The strain along [0001] under uniaxial stress at which the mean nearest-neighbour distance of ZrWN2 (P-6m2) comes to 2.1985 Å, within 0.0006 Å, is sought. Calculations were performed with PBE in GPAW 26.7.0. No settings other than 0, +1, +2 and +3 % were considered in the calculations.

First, a run at 0 % is performed, giving 2.1944 Å. The next run used +1 %, which gave 2.1981 Å. This setting was chosen on the side indicated by physics, since stretching a crystal usually moves its atoms apart and the preceding value was too low. The deviation from the target is within the tolerance. The search was therefore closed.